The mean nearest-neighbour distance of 12 crystals of space group Cmcm that contain platinum is calculated one candidate at a time, with r2SCAN in VASP 6.6.1, until one comes within 0.03 Å of 2.72 Å.

The table below lists each candidate together with its mean atomic mass, which is already known.

| candidate | mean atomic mass (u) |
|---|---|
| Pt3SiGe | 137.19 |
| ZnPtO3 | 61.69 |
| Cu3Ag3Pt | 101.33 |
| CsRbPt3S4 | 103.54 |
| ZrPt | 143.15 |
| LaPt | 167.00 |
| SrPtS2O | 72.56 |
| Pt6Si2Ge | 144.36 |
| HfPt | 186.79 |
| PtB | 102.95 |
| Pt | 195.08 |
| CaPtO3 | 56.63 |

In selecting candidates, use was made of the observation that crystals of space group Cmcm that contain platinum with a higher mean atomic mass mostly have a larger mean nearest-neighbour distance, according to earlier results.

CaPtO3 is calculated first and gives 2.09 Å.

This result is too low, so a crystal with a higher mean atomic mass is taken next: Pt6Si2Ge, with 144.36 u. It gives 2.48 Å.

The value falls short of the target. The next candidate therefore has a higher mean atomic mass: HfPt, at 186.79 u, which gives 2.73 Å.

As the result lies within the tolerance, the search ended with this crystal.